Which of 12 crystals of space group P-4m2 has a band gap of 2.46 eV, within 0.10 eV? Runs with PBE in FLEUR MaX-R8.1 test one candidate at a time. The crystal structures were relaxed beforehand with PBEsol, a different method.

Known mean atomic mass of the candidates:

```
candidate  mean atomic mass (u)
Cd2SeS                       84
Hg2SeS                      128
ScInN2                       47
YNbO4                        41
Zr3HfO8                      48
In5TlBi6                    169
RbTiCuN2                     45
Gd2AuSn4                    141
Zn2SeS                       60
Fe2Co3Ni3                    58
SiSn2C                       69
HfTi3O8                      38
```

Earlier data on crystals of space group P-4m2: mean atomic mass and band gap mostly move in opposite directions. So a higher mean atomic mass points to a smaller band gap. This guides the selection.

Start with RbTiCuN2. The run gives 0.85 eV. This is too low. The next choice is HfTi3O8, whose mean atomic mass is lower, at 38 u. It gives 2.39 eV. This crystal is the one sought. The search ends.